### Share of Mg replaced by Ba as a control on the Debye temperature of MgO (rock salt)

The task: find the share of Mg replaced by Ba at which MgO (rock salt) has a Debye temperature of 291.20 K, within 20.00 K. We calculate with PBEsol in Quantum ESPRESSO 7.5. Here the calculation accepts only a few settings, namely 0, 25, 75 and 100 %.

At 25 %, our first run yields 534.32 K.

That is too high, and one run does not show which way to go, so we try 100 %. It gives 303.14 K. This is within the tolerance, so the search stops here.